The aim here is to find at which share of S replaced by Se the lattice parameter c of AlWS4 (Cmmm) comes to 3.594 Å, within 0.009 Å. I answer this with HSE06 calculations in the unnamed code. Calculations can be carried out only at the following settings: 0, 25, 50, 75 and 100 %.

I began at 50 % and obtained 3.463 Å. With the result below the target and no direction yet known, I tried 0 % next, which gave 3.408 Å. This step went the wrong way, so the next run used 100 %, on the opposite side. It gave 3.593 Å. This lies within the tolerance around the target of 3.594 Å, so I ended the search after three runs.